This brief records a search for the biaxial strain in the (0001) plane that brings the volume per atom of ZnSe (wurtzite) to 22.747 Å³, to within 0.050 Å³, using PBEsol as implemented in VASP. Only the settings 0, +1, +2 and +3 % are accessible to the calculations.

A first calculation is made at 0 %, with the result 22.423 Å³. At this stage the result is too low. It is known that stretching a crystal usually gives it more volume. The search therefore moves to +2 %, where the value is 23.046 Å³. The straight line through the previous two results meets the target at about +1.0 %. Taking the nearest available setting, +1 %, the value obtained is 22.735 Å³. The value is sufficiently close to the target of 22.747 Å³, and the search is complete after three runs.